**Searching crystals of space group Pmc2_1 for a chosen maximum instantaneous d-shell moment**

Here we have 8 crystals of space group Pmc2_1. We want one whose maximum instantaneous d-shell moment is 1.8 μB, give or take 0.1 μB. The runs use PBEsol+DMFT in w2dynamics 1.1.5 on the bands of Quantum ESPRESSO 7.5, one candidate at a time. The crystal structures were relaxed beforehand with r2SCAN. The DMFT results are for the paramagnetic state at 600 K. We already have the maximum lasting d-shell moment for all candidates from earlier calculations. They are listed below.

| candidate | max. lasting moment of a d shell (μB) |
|---|---|
| TiTaSi2 | 0.1 |
| NiIrSi2 | 0.0 |
| Ti2SiGe | 0.0 |
| CoPtSiGe | 0.1 |
| CoNiSi2 | 0.1 |
| NiIrGe2 | 0.0 |
| Al4RuOs | 0.1 |
| Al4FeOs | 0.5 |

The maximum lasting d-shell moment helps us here. In earlier results for crystals of space group Pmc2_1, crystals with a larger maximum lasting d-shell moment mostly also had a larger maximum instantaneous d-shell moment.

Our first choice is NiIrSi2. The calculated maximum instantaneous d-shell moment is 1.0 μB.

The result is too low. A crystal with a larger maximum lasting d-shell moment should help. We choose Al4FeOs, at 0.5 μB, and get 1.7 μB.

This is the crystal we want. It took two runs to find it.